Target: a mean nearest-neighbour distance of 2.486 Å within 0.001 Å for Zr2InC (P6_3/mmc). Variable: strain along [0001] under uniaxial stress. Calculations: PBEsol, VASP. Given: calculations can be carried out at -3, -2, -1 and 0 % and at no intermediate or further setting.

Run 1 (0 %): 2.501 Å. Result so far: too high. Known relation: stretching a crystal usually moves its atoms apart. Next setting accordingly: -2 %. Value: 2.490 Å.

Estimate (straight line, last two runs): -2.7 %. Available setting closest to it: -3 %, with 2.485 Å. This is close enough to the target, and the search ends here after three runs.